# Selection among crystals that contain chlorine by electronic permittivity

The aim is to identify which of 15 crystals that contain chlorine has an electronic permittivity of 3.608, within 0.100. The electronic permittivity is calculated for one candidate at a time, using PBEsol in the unnamed plane-wave code.

The band gap of each candidate is known from earlier calculations and is listed below.

```
candidate    structure  band gap (eV)
Tl2ICl            Amm2            1.4
Pb2ClF3            R3m            3.8
Cs3KI2Cl2       I4/mmm            4.1
Ba4I2BrClF4       I4mm            4.3
Ac4Br3ClO4        I4mm            4.0
AuCl          I4_1/amd            1.4
Cd3BrCl3F2        Fmm2            2.3
Mg4ClF7             Pm            4.3
LaCl3           P6_3/m            3.9
K4BrCl3          Pm-3m            4.9
ScBr2Cl             Pm            2.3
CaCl2             Pnnm            5.4
AcClO           P4/nmm            4.2
Cs2ZrCl6         Fm-3m            3.6
NaAgCl2         P4/mmm            1.2
```

Previous calculations on crystals that contain chlorine show a tendency for the electronic permittivity to be lower when the band gap is larger. This tendency informs the choice of the next candidate.

CaCl2 is taken as the first candidate. The calculated electronic permittivity is 2.856. This is too low, so a crystal with a smaller band gap is chosen next: Ba4I2BrClF4, with a band gap of 4.3 eV. It gives 3.474. On a linear estimate from the last two results, the target corresponds to a band gap of about 4.1 eV. The candidate nearest to this is Cs3KI2Cl2, at 4.1 eV, and the calculation gives 2.647. The calculation for Cs3KI2Cl2 moves the result away from the target. Since this contradicts the rule of thumb, the band gap cannot be the only relevant factor. The search proceeds with the remaining candidates. Since the result falls short of the target, the next candidate should have a smaller band gap. Cs2ZrCl6, at 3.6 eV, is selected and yields 3.056. The value lies below the target. The search therefore moves to ScBr2Cl, whose band gap of 2.3 eV is smaller, and obtains 3.664. This crystal meets the criterion, and no further candidates need to be examined.